We want a crystal among 17 crystals that contain gold whose formation energy is −0.413 eV/atom to within 0.070 eV/atom. Each candidate is calculated separately with PBE+U in VASP.

Known volumes per atom from earlier calculations, one per candidate:

| candidate | structure | volume per atom (Å³) |
|---|---|---|
| Gd3Hf2AuBi3 | P6_3/mcm | 26.01 |
| Gd2In5Au3 | P-4m2 | 24.88 |
| Gd4Tb5Mg5Au4 | P4/mmm | 26.63 |
| Mn4Ni3AuO12 | Im-3 | 10.06 |
| EuIn4Au | Cmcm | 26.16 |
| GdIn6Au6 | C2/m | 21.66 |
| CoAu2SiO4 | Pc | 14.74 |
| V4AuO10 | C2/m | 12.35 |
| Gd2CdAu2 | P4/mbm | 24.56 |
| Gd2AuSi3 | Fmmm | 20.44 |
| MnAg4AuO5 | Cmcm | 14.84 |
| Mn4AgAu3O12 | Im-3 | 11.17 |
| Gd2Ga6Au2Si3 | I4mm | 19.52 |
| EuCo9Au4 | I4/mcm | 15.06 |
| Li2Gd3Au7Sn2 | Pnnm | 21.26 |
| VMnAuF6 | P4_2nm | 14.73 |
| Gd5Zn3Au9Si4 | P-6 | 19.61 |

In earlier results on crystals that contain gold, the formation energy was mostly higher for those with a larger volume per atom. This trend guides the choice.

For VMnAuF6, the first candidate, the calculated formation energy is −2.476 eV/atom.

Since the value falls short of the target, we pick Gd4Tb5Mg5Au4, with a larger volume per atom of 26.63 Å³. Its result is −0.441 eV/atom.

With this result, the crystal fits the target of −0.413 eV/atom, and no further candidates are needed. The search took two runs.